Data for MgZnO2 (P-6m2): minimum direct gap against pressure

At which pressure does the minimum direct gap of MgZnO2 (P-6m2) reach 1.97 eV, within 0.01 eV? This is determined by calculations with LDA in CP2K. No settings other than 0, 1.5, 3 and 4.5 GPa were considered in the calculations.

A first run is made at 0 GPa. It gives 1.90 eV.

A value that was too low was obtained in the first run, which used one of the two extreme settings. The remaining candidates all lay on one side, and 3 GPa was taken next. The result was 1.97 eV. The target 1.97 eV is thereby reached within the tolerance, and no further runs were made.